This entry seeks the biaxial strain in the (0001) plane at which MgZnSn2O6 (R3) has a strain normal to the plane of -1.870 %. A deviation of 0.200 % is accepted. The runs use MACE-MPA-0 in MACE. Runs are available only at the following settings: -2.4, -1.2, +1.2 and +2.4 %.

Starting at -2.4 % gives a value of 1.946 %.
The result up to now is too high. The relevant fact is that a crystal that is stretched in a plane usually gets thinner across it. This points toward -1.2 %. At -1.2 % the value is 0.957 %.
Drawing a straight line through the last two results gives about +2.2 %. The closest setting available is +2.4 %. It yields -1.774 %.
The tolerance is met. The search is complete after three runs.

The runs are summarized below. The rows follow the sequence of calculations.

```
strain (%)  normal strain (%)
-2.4                    1.946
-1.2                    0.957
2.4                    -1.774
```